We are given 9 crystals that contain carbon and need one with a minimum direct gap of 1.19 eV, to within 0.10 eV. Candidates are calculated one by one using MS2 in GPAW 26.7.0. Structural relaxation was not part of these runs: it had been done before with PBEsol.

The candidates, with their known mean atomic mass, are:

```
candidate     structure  mean atomic mass (u)
HfSi4C5            P3m1                    35
ZrSiC2           P6_3mc                    36
Ge2CO6               C2                    28
Si3GeC4            P3m1                    26
Be2C       antifluorite                    10
CdCO3              R-3c                    34
SiC                P3m1                    20
Al2CO             P-6m2                    20
Si4SnC5            P3m1                    29
```

To guide the choice, we use a trend from earlier results for crystals that contain carbon: those with a higher mean atomic mass mostly have a smaller minimum direct gap.

Starting with Ge2CO6, the calculation gives a minimum direct gap of 4.27 eV.

To bring the value down, ZrSiC2 is calculated (mean atomic mass 36 u, higher): 1.06 eV.

A straight line through the last two results puts the target at a mean atomic mass of about 36 u. Of the remaining candidates, HfSi4C5 (35 u) comes nearest and gives 1.18 eV.

So HfSi4C5 is the answer, with 1.18 eV, found after three runs.